Target: a maximum atomic spin moment of 2.15 μB for FeCoSn2 (P6/mmm), within 0.01 μB. Setting varied: biaxial strain in the (0001) plane. Method: PBE in Quantum ESPRESSO 7.5. Values are available at 0, +1.2, +2.4 and +3.6 %. Other settings have no entries.

The search begins at +2.4 %, with a result of 2.21 μB. This is too high. One run does not show which way to go, so a second run is made at +3.6 %. It gives 2.27 μB. Drawing a straight line through the last two results puts the target near +1.2 %. The closest setting we can use is +1.2 %. The result is 2.14 μB. This is within the tolerance. The search ends here.